Target: a longitudinal speed of sound of 6.309 km/s, within 0.100 km/s, from a pool of 10 crystals of three elements. Each run covers one candidate, using BEEF-vdW in VASP 6.6.1.

Below, each candidate is listed with its volume per atom from earlier calculations.

```
candidate	structure	volume per atom (Å³)
TaV3C4	Pm-3m	9.7
FeCo2Pb	Heusler	14.5
InAgS2	I-42d	25.9
TlCuS2	P-4m2	23.7
Mg3ZnSi2	Pn-3m	20.4
Sr2PbO4	I4/mmm	17.1
HfSiS4	I4_1/amd	21.1
AlGaIr2	P4/mmm	14.1
Zn3GaN4	P-43m	12.3
AlAgTe2	I-42d	32.2
```

Guiding the search is a trend seen earlier in crystals of three elements, whose members with a larger volume per atom mostly show a lower longitudinal speed of sound. A first run on TaV3C4 yields 8.477 km/s. Too high. Moving to a larger volume per atom, we try Mg3ZnSi2 (20.4 Å³) and get 6.370 km/s. Here the search ends, since this is the crystal that was looked for.